We look for a crystal with a density of 3.9 g/cm³, give or take 0.1 g/cm³, among 11 crystals that contain tellurium. The density is computed for one candidate after another, with PBE in the unnamed plane-wave code.

The mean atomic mass of each candidate is known beforehand and is shown below.

```
candidate    structure  mean atomic mass (u)
La3MgTe2        P6/mmm                 116.0
Si3Bi2TeSe2     P4/mmm                  98.5
CdAg2SiTe4         I-4                 108.3
BeTe              Cmmm                  68.3
In3SbTe2          P6mm                 120.2
TeS2F2          P6/mmm                  45.9
Mg3Te2          P4/mmm                  65.6
Ga2TeS5           P3m1                  53.4
Zn3BeTe4         P-43m                  89.4
Ge3SnTe4        P4/mmm                 105.9
Sn2Sb3Te          P4mm                 121.7
```

In earlier results for crystals that contain tellurium, the ones whose mean atomic mass is higher mostly have a density that is higher, so the mean atomic mass is a useful guide here. Our first calculation is for In3SbTe2 and gives 6.2 g/cm³. The result is too high, so the next mean atomic mass should be lower. Zn3BeTe4 has 89.4 u. It gives 5.4 g/cm³. Being too high, this points towards a lower mean atomic mass. The candidate Mg3Te2 (P4/mmm), with a mean atomic mass of 65.6 u, gives 2.5 g/cm³. A straight line through the last two results puts the target at a mean atomic mass of about 77.1 u. Of the candidates left, BeTe comes nearest (68.3 u), and it gives 3.7 g/cm³. The search stops here without a match. Going by the results so far and the rule that guided the search, the crystal we are after should have a mean atomic mass between 68.3 u and 89.4 u, but none of the candidates not yet tried falls in that range. The closest result came from BeTe, at 3.7 g/cm³. This took four runs in total.